At which share of Ga replaced by Al does the lattice parameter a of GaInAsP (I2_12_12_1) come to 5.771 Å, within 0.001 Å? We answer this with PBEsol calculations in VASP. Runs are available at 0, 25, 50, 75 and 100 % and at no other setting.

The first run, at 25 %, gives 5.754 Å.

The value lies below the target. With only one run, the direction is unclear, so a second run at 0 % follows and gives 5.749 Å.

This step goes in the wrong direction. We switch to 50 %, on the opposite side, and obtain 5.759 Å.

The step helps but not enough. A run further on, at 75 %, returns 5.765 Å.

Since the last step goes the right way but stops short, we move on to 100 % and get 5.771 Å.

The result lies within the tolerance, which ends the search after five runs.